Using PBEsol in the unnamed code, I looked for the isotropic strain that brings the volume per atom of HgS (zinc blende) to 24.03 Å³, to within 0.07 Å³. Keep in mind that we can run it at -3, -2.5, -2, -1.5, -1, -0.5, 0, +0.5, +1, +1.5, +2, +2.5 and +3 %, and at no other setting.

Starting at 0 %, the result was 25.36 Å³. Up to now the value is too high. It is known that a stretched lattice has more volume per atom. Following that, the search moves on to -2.5 %, where the result is 23.50 Å³. A linear estimate from the last two runs gives about -1.79 %. The next run was therefore at -2 %, the nearest available setting, with a result of 23.87 Å³. The target lies between the results at -2 % and 0 %, so the next run was at -1 %, in between. It gave 24.61 Å³. Since the target falls between the results at -2 % and -1 %, I tried -1.5 %, which lies between them. The result was 24.23 Å³. So no available setting works here. The results for the neighbouring settings -2 % and -1.5 % bracket 24.03 Å³, but both miss the tolerance. -2 % is the closer one, giving 23.87 Å³. If we join the two results with a straight line, it reaches 24.03 Å³ at about -1.78 %.